### Choosing from crystals of space group I-42d on the basis of band gap

Candidates are drawn from 11 crystals of space group I-42d, and for each in turn the band gap is calculated with WC in GPAW 26.7.0. The aim is a value of 1.8 eV, within 0.1 eV. Values of the formation energy from earlier calculations are given for each candidate in the table below.

| candidate | formation energy (eV/atom) |
|---|---|
| ZnSnSb2 | −0.0217 |
| AlAgS2 | −0.7700 |
| AgBO2 | −1.4333 |
| CdSnSb2 | 0.0047 |
| LiGaS2 | −1.0336 |
| LiBO2 | −2.4493 |
| MgGeP2 | −0.3108 |
| GePbP2 | 0.1091 |
| Al2TeC | −0.1709 |
| LiGaSe2 | −0.8835 |
| Al2CO | −1.2651 |

Within crystals of space group I-42d, earlier work shows that a smaller band gap is mostly found together with a higher formation energy, and candidates are chosen accordingly. LiGaS2 is taken first. Its band gap is 2.9 eV. The value lies above the target, so LiGaSe2, whose formation energy of −0.8835 eV/atom is higher, is calculated next, giving 2.1 eV. The result exceeds the target. The next candidate is therefore AlAgS2, whose formation energy is higher at −0.7700 eV/atom, and it yields 1.8 eV. With the target of 1.8 eV met within the tolerance, the search ends here, after three runs, with this crystal.